Cd3SeS2 (C2/m): setting the density by adjusting the biaxial strain in the (001) plane

The aim was a density of 6.469 g/cm³ for Cd3SeS2 (C2/m), within 0.020 g/cm³, by adjusting the biaxial strain in the (001) plane. All runs were PBEsol calculations in VASP. The set-up only allows runs at -3.6, -2.4, -1.2 and 0 %, so I can't check any intermediate values.

To begin with I did a run at 0 % and got 6.426 g/cm³. So far the value had come out too low. As stretching a crystal usually lowers its density, the sensible next step was −2.4 %, and that run gave 6.593 g/cm³. The runs at −2.4 % and 0 % lie on either side of the target. A run at −1.2 %, between the two, gave 6.510 g/cm³. None of the available settings gets within the tolerance. The target of 6.469 g/cm³ sits between the results for −1.2 % and 0 %, adjacent settings, and the better of them is −1.2 % with 6.510 g/cm³. A linear interpolation suggests the target would be reached at about −0.6 %.